# Screening crystals that contain arsenic by mean nearest-neighbour distance

Target: a mean nearest-neighbour distance of 2.582 Å, within 0.030 Å. Candidates: 12 crystals that contain arsenic. Method: optB86b-vdW in VASP, one calculation per candidate. Here is the mean atomic mass of every candidate, which is known beforehand.

| candidate | structure | mean atomic mass (u) |
|---|---|---|
| BAsO4 | I-4 | 25.0 |
| Rh2As | antifluorite | 93.6 |
| B3BiAs2 | P3m1 | 65.2 |
| Ni5GeAs | P4/mmm | 63.0 |
| Ag3As | Pmm2 | 99.6 |
| B4AsP3 | Cm | 26.4 |
| B3SbAs2 | P3m1 | 50.7 |
| BAs | zinc blende | 42.9 |
| WAsBr | P-3m1 | 112.9 |
| GaInSbAs | R3m | 95.3 |
| WAsBr | P6_3mc | 112.9 |
| MgSiAsP | I2_12_12_1 | 39.6 |

Earlier results for crystals that contain arsenic show that those with a higher mean atomic mass mostly have a larger mean nearest-neighbour distance, which helps guide the choice.

For the first candidate, BAsO4, the calculated mean nearest-neighbour distance is 1.519 Å. Since the value falls short, we turn to WAsBr (P6_3mc), with a higher mean atomic mass of 112.9 u. The result is 2.581 Å. That is a match, which ends the search after two runs.